# The band gap as a criterion for choosing among crystals that contain lutetium

The task is to find a crystal with a band gap of 2.7 eV, within 0.2 eV, among 12 crystals that contain lutetium. Each candidate is calculated separately with PBEsol in GPAW. For each candidate, the formation energy is already known from previous calculations. The table below shows these values.

| candidate | structure | formation energy (eV/atom) |
|---|---|---|
| LaLuTaNbO8 | P2 | -3.2277 |
| CeLuMgGe2 | Cmmm | -0.6935 |
| LaLuMgO4 | I4mm | -3.1139 |
| Lu2GaPt8Sb | R3m | -0.6624 |
| La2LuYO6 | Pm | -3.5024 |
| LuScAl2O6 | P-3m1 | -3.2945 |
| LuRe6Sn6 | P6/mmm | 0.2136 |
| LuBi | rock salt | -0.7641 |
| CsLuSe2 | R-3m | -1.6827 |
| Lu3YO6 | R3 | -3.5111 |
| Lu2MgTiO6 | P4/mmm | -2.9042 |
| LuMgIn3Tl3 | P-4m2 | -0.1323 |

Among crystals that contain lutetium, a higher formation energy has in earlier results mostly gone together with a smaller band gap. The search draws on this tendency.

Starting with Lu3YO6, we obtain 3.7 eV. The value lies above the target. A higher formation energy is called for, and Lu2MgTiO6, at -2.9042 eV/atom, gives 2.1 eV. A straight line through the last two results puts the target at a formation energy of about -3.1318 eV/atom. Among the remaining candidates, LaLuMgO4 comes nearest with -3.1139 eV/atom, and it gives 2.8 eV. The tolerance is satisfied. The search ends with this crystal.